### The biaxial strain in the (001) plane at which C (diamond) reaches a given density

For C (diamond), which biaxial strain in the (001) plane gives a density of 3.312 g/cm³, within 0.010 g/cm³? Each run is an LCBOP calculation in LAMMPS 22 Jul 2025. The set of possible settings is fixed. It consists of 0, +1.2, +2.4 and +3.6 %.

A first calculation at +1.2 % yields 3.447 g/cm³. Because stretching a crystal usually lowers its density and the current value is too high, the next setting to try is +3.6 %. This yields 3.311 g/cm³. The result is close enough to the target 3.312 g/cm³. No further run is needed.